Calculations with PBEsol in VASP determine the share of Nb replaced by Ta at which the density of Nb3AsP2 (Cm) comes to 11.8 g/cm³, within 0.2 g/cm³. The accessible settings are limited to 0, 33.3, 50, 83.3 and 100 %.

First run: 33.3 %, with 8.7 g/cm³. Too low. One run gives no direction, so a second is made at 0 %: 7.2 g/cm³. The last step went the wrong way, so the next run is at 50 %, on the other side. It gives 9.5 g/cm³.

The change went the right way but not far enough. At 83.3 %, further on, the result is 11.0 g/cm³. The last step fell short in the right direction, so 100 %, further on, comes next: 11.8 g/cm³. With 11.8 g/cm³ at 100 %, the target is reached after five runs.